Goal: find the share of Cd replaced by Hg at which CdCN2 (R-3m) has a mean nearest-neighbour distance of 1.527 Å, give or take 0.001 Å. Method: PBEsol in VASP. The settings we could run are 0, 33.3, 66.7 and 100 %. Nothing in between was computed.

First run at 100 %: 1.532 Å. First run: an extreme setting, and the value is too high. There is nothing further out in that direction, so the search moves the other way. 33.3 % gives 1.522 Å.

A straight line through the last two runs reaches the target at about 67 %. The nearest available setting is 66.7 %, which gives 1.527 Å. Close enough to the target of 1.527 Å. Done after three runs.